Among 10 crystals of space group P4/mmm that contain palladium I want to find one with a longitudinal speed of sound of 4.47 km/s, within 0.06 km/s. The longitudinal speed of sound is computed with PBEsol in GPAW for one candidate after another. What I have to start with is the mean atomic mass of each candidate, listed below.

```
candidate  mean atomic mass (u)
ZnPd                       85.9
Hf3Pd5                    133.4
Hg2Pd                     169.2
CdPd                      109.4
AgPd                      107.1
FePd                       81.1
TaPd                      143.7
HgPd                      153.5
MgPd                       65.4
BaPdO2                     68.9
```

Earlier results for crystals of space group P4/mmm that contain palladium show that those with a higher mean atomic mass mostly have a lower longitudinal speed of sound. I use this to guide my choice. The first candidate is CdPd. It gives 4.20 km/s. The value falls short, so I look for a lower mean atomic mass and pick ZnPd, at 85.9 u. Its result is 4.86 km/s. From a linear estimate based on the last two results, the target should lie near a mean atomic mass of 99.8 u. The closest remaining candidate is AgPd (107.1 u). It gives 4.42 km/s. This is close enough to the target of 4.47 km/s, so I stop here with this crystal after three runs.